Determination of the biaxial strain in the (110) plane that yields a target mean nearest-neighbour distance in MnFeNi6 (P4/mmm)

We determine the biaxial strain in the (110) plane at which the mean nearest-neighbour distance of MnFeNi6 (P4/mmm) reaches 2.4390 Å to within 0.0020 Å, using PBEsol calculations performed with VASP. Runs could be performed exclusively at 0, +1.2, +2.4 and +3.6 %, and no intermediate settings were considered.

An initial calculation at 0 % yields 2.4607 Å. A result that is too high at the outermost setting leaves only one direction open. The subsequent run therefore used +1.2 %, for which the value was 2.4556 Å. Moving further in the same direction, a run at +2.4 % is performed, giving 2.4396 Å. The result agrees with the target of 2.4390 Å within the tolerance, which concludes the search.